The aim is to find, among 17 crystals that contain gallium, one with a mean nearest-neighbour distance of 2.380 Å, to within 0.030 Å. The mean nearest-neighbour distance is calculated with PW91 in GPAW 26.7.0, one candidate at a time. Known values of mean atomic mass for all candidates are as follows.

```
candidate          mean atomic mass (u)
GaN (rock salt)                    41.9
GaAuTe2 (R3m)                     130.5
Al2Ga2AsP3 (Fmm2)                  45.2
AlGa2Sb3 (P3m1)                    88.6
GaAlN2 (P-4m2)                     31.2
LiGaO2 (R-3m)                      27.2
GaBP2 (P-4m2)                      35.6
AlGaIn2O6 (P-6m2)                  42.2
AlGa2N3 (P3m1)                     34.7
Lu2Ga8Pd (P4/mmm)                  92.2
GaAlN2 (P3m1)                      31.2
TiGa (P4/mmm)                      58.8
AlGaInP3 (Imm2)                    50.7
GaIn3SbAs3 (Amm2)                  95.1
AlGaS3 (Cm)                        38.6
GaInP2 (P-4m2)                     61.6
GaInAs2 (P-4m2)                    83.6
```

Earlier results suggest that, within crystals that contain gallium, the mean nearest-neighbour distance is mostly larger where the mean atomic mass is higher. This informs the next choice.

A first calculation, for GaBP2, gives 2.158 Å.

As the value is below the target, TiGa is chosen next for its higher mean atomic mass of 58.8 u. It yields 2.813 Å.

A linear estimate from the last two results places the target near a mean atomic mass of 43.5 u. The closest remaining candidate is AlGaIn2O6, at 42.2 u, which gives 1.988 Å.

The straight line through the two latest results meets the target at a mean atomic mass near 50.1 u. The next candidate, AlGaInP3 (50.7 u), returns 2.425 Å.

By a linear estimate, the target corresponds to a mean atomic mass of about 49.8 u. Of the remaining candidates, Al2Ga2AsP3 is closest at 45.2 u. Its result is 2.398 Å.

The result is close enough to the target, and the search among crystals stops here.